### A search among crystals that contain vanadium for a chosen formation energy

Using TPSS in VASP 6.6.1, we calculate the formation energy of 13 crystals that contain vanadium one by one until a value of -0.521 eV/atom, within 0.090 eV/atom, is found.

The table below gives the mean atomic mass of each candidate, which is known beforehand.

```
candidate     structure  mean atomic mass (u)
VRh3         Cu3Au type                    90
Cs2BaV4O12       P4/mmm                    42
VRu3         Cu3Au type                    89
VO2            P4_2/mnm                    28
VBeFe2          Heusler                    43
ZrVN2             P-6m2                    43
HfVFe2          Heusler                    85
Nb2V3WC3             R3                    62
TiVIrMo           F-43m                    97
ZrNb2VN4           P3m1                    48
VS            NiAs type                    42
VAu3         Cu3Au type                   160
ZrV2        cubic Laves                    64
```

For crystals that contain vanadium, earlier results indicate that the formation energy is mostly higher where the mean atomic mass is higher. The choice of candidates follows this trend.

Our first calculation is for HfVFe2, and the result is -0.155 eV/atom.

Too high. Following the rule of thumb, we move to a lower mean atomic mass and calculate ZrV2 (64 u), which gives 0.051 eV/atom.

Contrary to the rule of thumb, ZrV2 takes us further from the target. The mean atomic mass evidently does not decide the matter alone, and we continue. To bring the value down, the next candidate is Cs2BaV4O12, with a lower mean atomic mass, namely 42 u. Its result is -2.469 eV/atom.

A linear estimate based on the last two points places the target at a mean atomic mass of roughly 59 u. We therefore calculate Nb2V3WC3, whose mean atomic mass of 62 u is closest, and obtain -0.436 eV/atom.

This crystal therefore meets the target of -0.521 eV/atom within the tolerance, and the search ends after four runs.